On the pressure required for a given minimum optical phonon frequency of HfTe2 (CdI2 type)

The task is to find the pressure at which the minimum optical phonon frequency of HfTe2 (CdI2 type) reaches 94.14 cm⁻¹, within 0.50 cm⁻¹. This is answered by calculations with rev-vdW-DF2 in CP2K. The settings for which runs can be made are limited to 0, 0.5, 1 and 1.5 GPa. Values between or beyond these cannot be calculated.

At 0 GPa, the first calculation yields 87.66 cm⁻¹. The first run, at the extreme setting, gave a value that was too low, which leaves only one direction open. The run at 1 GPa comes next and yields 93.19 cm⁻¹.

The last step went in the right direction but not far enough, so the next run is made further on, at 1.5 GPa. It gives 95.82 cm⁻¹. The target of 94.14 cm⁻¹ lies between the results for 1 GPa and 1.5 GPa, which are neighbouring settings, but neither result is within the tolerance. The closer of the two is 1 GPa, with 93.19 cm⁻¹. A straight line between the two results reaches the target at about 1.18 GPa.